For InP (zinc blende), find the shear strain between [110] and [001] that gives a minimum direct gap of 0.403 eV, within 0.006 eV. Method PBE, program VASP. Only 0, +1.2, +2.4 and +3.6 % are available as settings.

At 0 % the result is 0.441 eV. Too high at the first run, which used the outermost setting. The next run therefore uses +1.2 % and gives 0.405 eV. That meets the target of 0.403 eV within tolerance after two runs. Search complete.